At which share of Sn replaced by Ge does the mean nearest-neighbour distance of Sn2SeS3 (R-3m) reach 2.5774 Å, within 0.0080 Å? Calculations with LDA in the unnamed code answer this. Calculations are available only at the following settings: 0, 25, 50, 75 and 100 %.

The search begins at 50 %, with a result of 2.4566 Å. This is too low, and one run does not show which way to go. A second run at 75 % gives 2.4379 Å. The result moved the wrong way, so the next run is at 25 %, on the other side. It yields 2.4969 Å. The direction was right, the step too small. A run at 0 %, further on, gives 2.5798 Å. Here the result meets the tolerance, and the search ends. Exactly 2.5774 Å would follow at about 0.7 %, interpolated between the runs.